Which of 12 films that contain silicon has a work function of 4.45 eV, within 0.04 eV? To find out, the work function is calculated with PBE in GPAW, one candidate at a time. For every candidate, the mean nearest-neighbour distance is known from previous calculations, as the following table shows.

```
candidate         crystal structure                    film  mean nearest-neighbour distance (Å)
WSiGe(110)                     I4mm                  11.6 Å                                2.568
YPt2Si2(100)                 P4/nmm                   4.2 Å                                2.494
MoSiGe(001)                    Cmcm                   4.6 Å                                2.546
GeSiC2(11-20)                   R3m                   4.8 Å                                1.677
YSi(100)                       Cmcm                   6.4 Å                                2.686
TiMoSi2Ge2(110)                F222                   8.4 Å                                2.531
HfTiSi2Ge2(110)                F222                   6.6 Å                                2.513
NbV2Si6(001)                   C222                  12.9 Å                                2.504
Ti2W5Si5Ge3(100)                  –  8 Å, Ti at the surface                                2.603
CoNiSi4(101)                 P4/mmm                  12.4 Å                                2.313
NiPdSiGe(100)                Pmn2_1                   5.1 Å                                2.334
Ta2Si(101)                   I4/mcm                   5.9 Å                                2.577
```

The choice is guided by a trend seen in earlier results for films that contain silicon: those with a larger mean nearest-neighbour distance mostly have a smaller work function.

First in line is CoNiSi4(101), with a calculated work function of 4.89 eV. The value lies above the target. A larger mean nearest-neighbour distance is needed, and Ti2W5Si5Ge3(100), with 2.603 Å, gives 4.16 eV. Joining the last two results with a straight line points to a mean nearest-neighbour distance of about 2.488 Å. Among those still untried, YPt2Si2(100) (2.494 Å) is nearest, and its result is 4.31 eV. Drawing a straight line through the two latest results suggests a mean nearest-neighbour distance of roughly 2.392 Å. The nearest remaining candidate is NiPdSiGe(100), at 2.334 Å, which yields 4.46 eV. The result sits close enough to the target to settle the matter, and the search ends with this crystal after four runs.